# Strain along [1-100] under uniaxial stress and the volume per atom of ZrS2 (CdI2 type)

This search looked for the strain along [1-100] under uniaxial stress that brought the volume per atom of ZrS2 (CdI2 type) to 23.376 Å³, within 0.010 Å³, using HSE06+D3 calculations in VASP. The settings open to the runs were limited to 0, +0.5, +1 and +1.5 %.

The starting point was 0 %, where the value came out as 23.227 Å³. The value so far was too low. Since stretching a crystal usually gives it more volume, the next run used +1 %, which gave 23.380 Å³. This met the target within the tolerance. In all, two runs were made.